For SnS (Pnma) I look for the biaxial strain in the (010) plane at which the volume per atom comes to 26.548 Å³, within 0.090 Å³, using PET-OMat-S calculations in UPET. Runs are possible at -2.4, -1.2, 0, +1.2 and +2.4 %, and at no other settings.

I begin at 0 %, which gives 25.680 Å³.
Since the value is too low and stretching a crystal usually gives it more volume, I shift to +2.4 %. The result there is 26.541 Å³.
This is close enough to the target of 26.548 Å³, and the search ends after two runs.